**Biaxial strain in the (001) plane needed to reach a target mean nearest-neighbour distance for ZnCdCu4Sn2S8 (P-42m)**

Goal: find the biaxial strain in the (001) plane at which ZnCdCu4Sn2S8 (P-42m) has a mean nearest-neighbour distance of 2.3197 Å within 0.0006 Å, using PBEsol calculations in VASP. At settings other than -1, -0.5, 0, +0.5 and +1 %, no runs can be done.

The search begins at 0 %, with a result of 2.3178 Å. So far the result is too low. Because stretching a crystal usually moves its atoms apart, the search turns to +1 %. The run there gives 2.3236 Å.

Following a straight line through the last two runs leads to about +0.33 %. At +0.5 %, nearest to that, the result is 2.3208 Å. Outcome: no setting qualifies. The target, 2.3197 Å, sits between the results for the adjacent settings 0 % and +0.5 %, and both miss the tolerance. Best is +0.5 %, at 2.3208 Å. A linear estimate places the target near +0.32 %.

Below, the runs appear in the sequence in which they were carried out.

```
strain (%)  mean nearest-neighbour distance (Å)
0                                        2.3178
1                                        2.3236
0.5                                      2.3208
```